A target effective electron mass among crystals of three elements

This section searches 9 crystals of three elements for an effective electron mass of 0.450 mₑ, with a tolerance of 0.020 mₑ. Each candidate is calculated in turn with LDA using Quantum ESPRESSO. All calculations start from structures relaxed beforehand with r2SCAN+D3(BJ).

The band gap of the candidates, as obtained in earlier calculations, is summarised in the following table.

| candidate | structure | band gap (eV) |
|---|---|---|
| La2GeI2 | R-3m | 0.32 |
| La2GeBr2 | R-3m | 0.35 |
| SiGeS4 | I4_1/a | 0.89 |
| MoTeSe | P-3m1 | 0.38 |
| ZrMo2O8 | C2/m | 2.89 |
| MgSn5O6 | Pm | 0.95 |
| ZrNCl | R-3m | 1.71 |
| Al2SeS | Cm | 1.32 |
| In2SeS | Cm | 0.99 |

The choice of candidates is guided by earlier results for crystals of three elements, in which a larger band gap mostly coincides with a larger effective electron mass.

The calculation for ZrNCl, taken first, yields 0.870 mₑ.

Too high a value calls for a smaller band gap, so La2GeBr2 (0.35 eV) follows. It gives 0.326 mₑ.

From a linear estimate, the target corresponds to a band gap of about 0.66 eV. The search continues with SiGeS4, whose band gap of 0.89 eV is nearest, and obtains 0.335 mₑ.

The result lies below the target. The search therefore moves to Al2SeS, whose band gap is larger at 1.32 eV, and obtains 0.454 mₑ.

This crystal fulfils the condition, which concludes the search.